Here we search among 13 sheets that contain chlorine for an electron affinity of 4.80 eV. A result within 0.08 eV counts as a match. We calculate the candidates one after another with LDA in CP2K 2026.2. Earlier calculations give us the band gap of every candidate. These values are collected in the following table.

| candidate | form | band gap (eV) |
|---|---|---|
| CrCl3 | single layer | 1.69 |
| ZrNCl | 3 layers | 1.75 |
| MgCdCl4 | 2 layers | 4.00 |
| MgZnCl4 | single layer | 4.74 |
| ZnHgCl4 | single layer | 2.60 |
| InCl3 | single layer | 3.86 |
| MgCl2 | 3 layers | 5.16 |
| CdBiClO2 | single layer | 3.10 |
| Mg2ZnCl6 | single layer | 5.20 |
| CdCl2 | 3 layers | 3.37 |
| TiPbI3Cl3 | single layer | 1.22 |
| AlClO | 2 layers | 5.90 |
| ZnCdBr2Cl2 | 2 layers | 3.20 |

Let us use what is already known about sheets that contain chlorine. For these crystals, earlier results show that a larger band gap mostly comes with a smaller electron affinity, and this helps us decide which candidate to try.

First we take ZnCdBr2Cl2, for which the electron affinity is 4.15 eV. Too low, so next comes ZrNCl with a smaller band gap of 1.75 eV, giving 5.05 eV. Joining the last two results with a straight line points to a band gap near 2.15 eV. We choose ZnHgCl4, whose band gap of 2.60 eV is closest, and get 4.85 eV. That is within the tolerance, which means we have found the crystal we wanted.